We searched 12 crystals that contain titanium for one with a maximum zone-centre phonon frequency without LO shift of 328.85 cm⁻¹, within 20.00 cm⁻¹, calculating the maximum zone-centre phonon frequency without LO shift of each candidate in turn with HISS in the unnamed code. The mean atomic mass of each candidate was already known and is listed below.

\begin{tabular}{lrr}
\hline
candidate & structure & mean atomic mass (u) \\
\hline
TiMnIrGe & F-43m & 91.91 \\
TiS2 & P4\_2/mnm & 37.33 \\
HfTi2C3 & Immm & 51.71 \\
TiO2 & P4\_2/mnm & 26.62 \\
TiS & NiAs type & 39.96 \\
Ti2SiGeO8 & I-4m2 & 27.04 \\
TiAlPt2 & P4/mmm & 116.25 \\
TiAlAg2 & P4/mmm & 72.65 \\
TiAlCu2 & P4/mmm & 50.49 \\
Ti2In & P6\_3/mmc & 70.18 \\
TiCu & P4/nmm & 55.71 \\
TiSe2 & P4\_2/mnm & 68.60 \\
\hline
\end{tabular}

For crystals that contain titanium, earlier results had shown that the mean atomic mass and the maximum zone-centre phonon frequency without LO shift mostly moved in opposite directions, with a higher mean atomic mass giving a lower maximum zone-centre phonon frequency without LO shift. We relied on this when choosing.

The search began with TiMnIrGe. Its maximum zone-centre phonon frequency without LO shift was calculated as 302.79 cm⁻¹. Because the last result was too low, TiAlAg2, with a lower mean atomic mass of 72.65 u, was calculated next and gave 236.61 cm⁻¹. Against expectation from the rule of thumb, the value for TiAlAg2 moved away from the target, so other factors besides mean atomic mass played a part. The search was continued. With the result too low, we chose TiSe2, whose mean atomic mass of 68.60 u was lower. Its calculation gave 342.26 cm⁻¹. That result matched 328.85 cm⁻¹ within the tolerance, so the search stopped after three runs.